Calculations with PBE in VASP tell us at which strain along [0001] under uniaxial stress the density of LiTaNbAgO6 (R3) equals 6.784 g/cm³ within 0.006 g/cm³. Only the settings -2, -1, 0, +1 and +2 % are available for a run, and the search stays within them.

The first run, at +2 %, gives 6.657 g/cm³.

The current result is too low. Since stretching a crystal usually lowers its density, the next run moves to +1 %, which gives 6.691 g/cm³.

Drawing a straight line through the last two results, we expect the target at about -1.7 %. The closest setting we can use is -2 %, which yields 6.787 g/cm³.

This lies within the tolerance, so the search stops after three runs.

All runs from the steps above appear in the table below, in the sequence in which they take place.

<table>
<tr><th>strain (%)</th><th>density (g/cm³)</th></tr>
<tr><td>2</td><td>6.657</td></tr>
<tr><td>1</td><td>6.691</td></tr>
<tr><td>-2</td><td>6.787</td></tr>
</table>